Calculations with LDA (GPAW 26.7.0) were run on one candidate after the other to find which of 10 crystals of space group Cmmm has a density of states near the Fermi level of 0.90 states/eV per atom, with a tolerance of 0.03 states/eV per atom. Structural relaxation had been carried out separately with PBE+D3(BJ), prior to the calculations reported here. The table that follows gives the mean atomic mass of each candidate, known in advance.

| candidate | mean atomic mass (u) |
|---|---|
| SiPbN2F2 | 50.2 |
| OsI2Br2 | 120.8 |
| OsI2Cl2 | 103.0 |
| OsI2F2 | 96.4 |
| TiSiN2F2 | 23.7 |
| GaAuH4 | 45.1 |
| AlAuH4 | 38.0 |
| InAuH4 | 52.6 |
| GaAuBr4 | 97.7 |
| ScAuH4 | 41.0 |

The choice of candidates was guided by earlier results for crystals of space group Cmmm, in which those with a higher mean atomic mass mostly show a higher density of states near the Fermi level.

First in line is GaAuBr4, yielding 0.21 states/eV per atom. Since the value is below the target, the next choice is OsI2Br2, whose mean atomic mass is higher at 120.8 u. The result is 1.05 states/eV per atom. As the value is above the target, OsI2Cl2 is chosen next for its lower mean atomic mass of 103.0 u, and it gives 0.88 states/eV per atom. This crystal is therefore the one sought, and the search ends here.